**Band gap of AlInO3 (R32) as a function of biaxial strain in the (11-20) plane**

Runs with PBEsol in SIESTA 5.4.2 are used to find the biaxial strain in the (11-20) plane at which AlInO3 (R32) reaches a band gap of 2.306 eV. A deviation of up to 0.009 eV is accepted. The runs are limited to -0.8, 0, +0.8 and +1.6 %.

A run at 0 % comes first. It gives 2.440 eV. The value is too high. With one point the direction is unclear. At +0.8 %, the second run gives 2.374 eV. A linear estimate from the last two runs points to about +1.62 %. We run at +1.6 %, the closest setting available. The result is 2.301 eV. This result meets the target. The search stops after three runs.